## Biaxial strain in the (0001) plane as a means of setting the minimum direct gap of Ga4Se3S (P3m1)

At which biaxial strain in the (0001) plane does the minimum direct gap of Ga4Se3S (P3m1) reach 1.0 eV, within 0.1 eV? This was determined by LDA calculations in GPAW with local orbitals. The crystal structures used here had previously been relaxed with r2SCAN+D3(BJ). Runs can be carried out at -4.5, -3, -1.5 and 0 % and at no other settings.

A first calculation at 0 % gives a value of 0.7 eV. The value from the first run, taken at an end of the range, was too low. Since the search cannot go further in that direction, it proceeds to -1.5 %, where the value is 1.1 eV. As this lies within the tolerance around the target value, 1.0 eV, the search stops here after two runs. If the results are interpolated, the exact value of 1.0 eV is expected at about -1.12 %.